At which strain along [001] under uniaxial stress does Cu2PdPtO4 (P2/m) reach a density of states near the Fermi level of 0.725 states/eV per atom, within 0.004 states/eV per atom? This is determined by calculations with r2SCAN in VASP. No runs are provided outside the set -3, -2, -1 and 0 %.

Run 1: 0 %, result 0.737 states/eV per atom. The search started at an end of the setting range. That run gave a value above the target, so the remaining candidates all lie on one side of it. −1 % is next and gives 0.727 states/eV per atom. The result matches 0.725 states/eV per atom within the tolerance. The search ends after two runs.